The task is to determine the biaxial strain in its plane that brings the film height of Pt2Se3S (single layer) to 2.72 Å ± 0.01 Å, by calculations with GFN1-xTB in tblite 0.8.0. Only the settings -2, -1, 0, +1 and +2 % can be computed.

Run one is made at 0 % and gives 2.78 Å.

The result lies above the target. To learn which way to move, a second run is made at -2 %. It gives 2.88 Å.

The last two runs, joined by a straight line, meet the target near +1.2 %. Of the available settings, +1 % is closest. It gives 2.74 Å.

Since the last change fell short of the target, the search goes further, to +2 %. It yields 2.69 Å.

The results for +1 % and +2 %, two neighbouring settings, enclose the target of 2.72 Å, yet neither is within the tolerance. No setting is found. The best available is +1 %, with 2.74 Å. Linear interpolation between the two suggests about +1.4 %.